# Reaching a set band gap in Al5BN6 (P3m1) by varying the pressure

I looked for the pressure at which the band gap of Al5BN6 (P3m1) hits 4.22 eV (tolerance 0.02 eV), using PBEsol in VASP. Runs are only available at 0, 2.5, 5, 7.5 and 10 GPa.

First run at 5 GPa, result 4.33 eV.

That is too high, and one run doesn't tell which way to go, so I tried 0 GPa: 4.13 eV.

A linear estimate from the last two runs points to about 2.2 GPa, so I ran the nearest setting, 2.5 GPa: 4.23 eV.

That is close enough, so the search stops after three runs.